The task was to find the biaxial strain in the (001) plane at which the mean nearest-neighbour distance of Al3GaBi4 (P-43m) reached 2.806 Å, within 0.001 Å. This was determined with PBE calculations in SIESTA. Only the settings -1, -0.5, 0, +0.5 and +1 % were available for runs.

The first run, at −0.5 %, gave 2.797 Å. It was known that stretching a crystal usually moves its atoms apart. As the current value was too low, the search moved to 0 %, which gave 2.801 Å. A straight-line estimate through the last two results gave roughly +0.62 %. Rounded to the nearest available setting, +0.5 %, this yielded 2.806 Å. This satisfied the target value, 2.806 Å, within the tolerance. The search was stopped after three runs.